The target is a band gap of 1.97 eV for GaSe (single layer), within 0.03 eV, and the variable to adjust is the biaxial strain in its plane. Each run was a calculation with PBE in CP2K. Because the available runs cover just -0.8, 0, +0.8 and +1.6 %, the question can only be answered to the resolution of these settings.

The search began with a run at 0 %, giving 1.79 eV.

This is too low, and one run does not show which way to go, so a second run was made at -0.8 %. It gives 1.97 eV.

This lies close enough to the target of 1.97 eV, and the search was therefore stopped after two runs.